Which of 14 crystals that contain iron has a formation energy of -2.710 eV/atom, within 0.100 eV/atom? The formation energy is calculated with r2SCAN in VASP, one candidate at a time.

The table below lists the mean nearest-neighbour distance of each candidate, taken from earlier calculations.

| candidate | mean nearest-neighbour distance (Å) |
|---|---|
| Fe2CoGe (F-43m) | 2.465 |
| CaFeSbF (P4/nmm) | 2.501 |
| MnFe3 (Pmm2) | 2.388 |
| FeCoNi2 (Pm) | 2.443 |
| FeCo3 (Cu3Au type) | 2.500 |
| TiFeO3 (R-3) | 1.935 |
| Fe2CoNi4Pd (P4/mmm) | 2.503 |
| Fe4SeS5 (C2) | 2.238 |
| AlFe2W (Heusler) | 2.520 |
| TaFeSb (half-Heusler) | 2.562 |
| FeNi4Pd2Pt (P4mm) | 2.521 |
| LiFeP (P4/nmm) | 2.333 |
| LaAl2FeO6 (P4/mmm) | 1.981 |
| ThFeB4 (Cmmm) | 2.010 |

To choose among the candidates, we use what earlier results for crystals that contain iron show: a larger mean nearest-neighbour distance mostly comes with a higher formation energy.

We begin with FeCo3. Its formation energy comes out as -0.039 eV/atom.

That is too high, so the next candidate has a smaller mean nearest-neighbour distance: LaAl2FeO6, with 1.981 Å. It gives -2.732 eV/atom.

This crystal is the one that was looked for, so the search ends here.